**Finding the pressure that gives AlAg (Cmmm) the wanted mean nearest-neighbour distance**

The question here is at which pressure the mean nearest-neighbour distance of AlAg (Cmmm) reaches 2.659 Å, within 0.003 Å. I answer it with calculations using LDA in SIESTA. For reference, the settings that can be run are 0, 2.5, 5 and 10 GPa. Values in between cannot be computed directly.

Starting at 0 GPa, the calculation gives 2.676 Å.

So far the result is too high. It is known that pressure usually brings the atoms closer together. That points to 5 GPa as the next setting, and it gives 2.643 Å.

From the last two runs, a linear estimate gives 2.6 GPa. The closest setting available is 2.5 GPa, and it gives 2.658 Å.

This meets the target of 2.659 Å within the tolerance, which ends the search.